Matching a target shear modulus within crystals of three elements

The search covers 12 crystals of three elements. The goal is a shear modulus of 91 GPa within 5 GPa, calculated for each candidate in turn with PET-OMat-S in UPET. The following table shows, for each candidate, the volume per atom that earlier calculations report.

| candidate | structure | volume per atom (Å³) |
|---|---|---|
| Ta6Si2Ge | P-62m | 16.7 |
| Lu2Fe3Si5 | Ibam | 14.3 |
| CaGeP2 | P3m1 | 26.7 |
| MgAuSn | half-Heusler | 23.1 |
| VNiPd | Imm2 | 13.0 |
| Cd2Ni3Sn2 | C2/m | 18.1 |
| Mn2PtIr | C2/m | 12.7 |
| NaSmS2 | P4/mmm | 23.1 |
| Li5ZrP3 | C2/c | 17.8 |
| ZnCd2Te3 | I-4m2 | 34.0 |
| La4Ga2N5 | C2/m | 18.0 |
| RuOs3P8 | C2/m | 14.9 |

Past results for crystals of three elements guide the search. In these crystals a larger volume per atom mostly means a lower shear modulus. First you compute Li5ZrP3 and get 30 GPa. Since the value falls short of the target, Mn2PtIr comes next, with a smaller volume per atom of 12.7 Å³. It gives 164 GPa. A straight line through the two latest results reaches the target at a volume per atom of about 15.5 Å³. The best match left is RuOs3P8 (14.9 Å³), and it yields 130 GPa. To bring the value down, you take Ta6Si2Ge, with a larger volume per atom (16.7 Å³), and obtain 84 GPa. After four runs, the search stops. The results and the search rule put the volume per atom of the wanted crystal between 14.9 Å³ and 16.7 Å³. No untried candidate falls in this window, so the search returns no crystal. Of all results, Ta6Si2Ge comes closest, with 84 GPa.